Which of 11 films that contain tin has an ionisation energy of 6.145 eV, within 0.080 eV? The ionisation energy is calculated for one candidate at a time, with PBEsol in CP2K. These calculations start from structures that had already been relaxed with r2SCAN.

Earlier calculations give the band gap for every candidate, as shown in the table.

\begin{tabular}{lrrr}
\hline
candidate & crystal structure & film & band gap (eV) \\
\hline
Si5Sn(11-20) & P3m1 & 8.0 Å, H-capped & 1.158 \\
SnPb2Se3(11-20) & P-3m1 & 4.3 Å & 1.233 \\
Ba2SnPbO6(100) & I4/m & 5.9 Å & 1.028 \\
SiSn(0001) & P-6m2 & 7.0 Å, H-capped & 0.473 \\
TiSnS4(110) & Imma & 7.5 Å & 0.607 \\
ZnSi2SnO6(001) & C2/c & 7.7 Å & 2.854 \\
SnPbTeSe(11-20) & R3m & 4.4 Å & 1.075 \\
Si2GeSnC2(100) & I-4m2 & 3.5 Å & 0.425 \\
Si3Sn(11-20) & P3m1 & 8.0 Å, H-capped & 1.540 \\
Mg3SnPb2Se6(010) & C2/m & 12.4 Å & 0.743 \\
GeSnO4(100) & I-4m2 & 5.9 Å & 1.172 \\
\hline
\end{tabular}

Among films that contain tin, a larger band gap mostly goes with a higher ionisation energy, according to earlier results. The search uses this to choose the next candidate.

The first candidate is Mg3SnPb2Se6(010), and its ionisation energy comes out as 4.286 eV. The result lies below the target. The next candidate therefore has a larger band gap: ZnSi2SnO6(001), at 2.854 eV, which gives 6.214 eV. The search is complete. The 6.214 eV found for ZnSi2SnO6(001) lies within the tolerance.